We look for the strain along [001] under uniaxial stress at which Al5In (C2/m) has a mean nearest-neighbour distance of 2.8711 Å, within 0.0020 Å, using SevenNet-l3i5 in SevenNet 0.13.0. Runs are possible only at the following settings: 0, +1.5, +3 and +4.5 %.

At 0 %, the first result is 2.8472 Å. Because stretching a crystal usually moves its atoms apart, a value that is too low calls for +3 % next. This run gives 2.8714 Å. This meets the target of 2.8711 Å within the tolerance, so no further runs are needed. In total the search took two runs.